Determination of the biaxial strain in the (010) plane that gives WMo3N4 (P2/m) a specified density

Calculations with r2SCAN in the unnamed code are used to find the biaxial strain in the (010) plane that brings the density of WMo3N4 (P2/m) to 11.122 g/cm³ within 0.020 g/cm³. Calculations are available only at the following settings: -1.2, 0, +1.2 and +2.4 %.

The search begins at 0 %, which gives 10.971 g/cm³. With the result too low, the next setting is chosen on the side indicated by physics: stretching a crystal usually lowers its density. The run at -1.2 % returns 11.135 g/cm³. This is within the tolerance of the target, and the search ends.